**Screening crystals that contain gallium for a target maximum zone-centre phonon frequency without LO shift**

We want to find, among 13 crystals that contain gallium, one whose maximum zone-centre phonon frequency without LO shift is 273.6 cm⁻¹ to within 20.0 cm⁻¹. Each candidate is calculated in turn with PET-OMat-S in UPET 0.3.1.

We start from the mean nearest-neighbour distance of each candidate, which earlier calculations provide, as shown in the following table.

| candidate | mean nearest-neighbour distance (Å) |
|---|---|
| AlGa2AuP4 (Pm) | 2.378 |
| YGaInN3 (Imm2) | 2.233 |
| Al2Ga3InN6 (P31m) | 1.947 |
| Al2GaAs3 (P-3m1) | 2.661 |
| Ga7P5N2 (R3m) | 2.211 |
| Al2GaBN4 (I-42m) | 1.735 |
| SrAlGa (P-6m2) | 2.870 |
| AlGa4SbAs4 (Imm2) | 2.517 |
| Li3GaIn (R3m) | 2.747 |
| Hf6Ga2W (P-62m) | 2.828 |
| LuYSc8Ga2N12 (C2/m) | 2.238 |
| Ga5PtW2 (P4/mmm) | 2.722 |
| GaFe6Pt (P4/mmm) | 2.571 |

The choice is guided by a pattern seen in earlier results for crystals that contain gallium: a larger mean nearest-neighbour distance mostly comes with a lower maximum zone-centre phonon frequency without LO shift. Starting with Ga5PtW2, the maximum zone-centre phonon frequency without LO shift is 197.1 cm⁻¹. Below target. A candidate with a smaller mean nearest-neighbour distance is taken: Al2GaAs3, mean nearest-neighbour distance = 2.661 Å, giving 239.1 cm⁻¹. Below target. The next choice is GaFe6Pt, with a smaller mean nearest-neighbour distance of 2.571 Å. Its result is 274.2 cm⁻¹. Since the result agrees with the target value, 273.6 cm⁻¹, within the tolerance, this is the crystal we wanted.